**Choosing the strain along [001] under uniaxial stress that gives NaGa4 (I4/mmm) a target mean nearest-neighbour distance**

The strain along [001] under uniaxial stress is varied until the mean nearest-neighbour distance of NaGa4 (I4/mmm) lies within 0.0007 Å of 2.7373 Å. The mean nearest-neighbour distance is obtained with PET-OMat-S in UPET. Only the settings -0.5, 0, +0.5 and +1 % are available for calculation.

At 0 %, the first run yields 2.7277 Å. The search has so far given a value that is too low. We used the fact that stretching a crystal usually moves its atoms apart to choose the next setting. That setting is +0.5 %. The result is 2.7325 Å. A straight line through the last two runs reaches the target at about +1.00 %. The nearest available setting is +1 %, which gives 2.7375 Å. The deviation from 2.7373 Å is within the tolerance. In total, the search took three runs.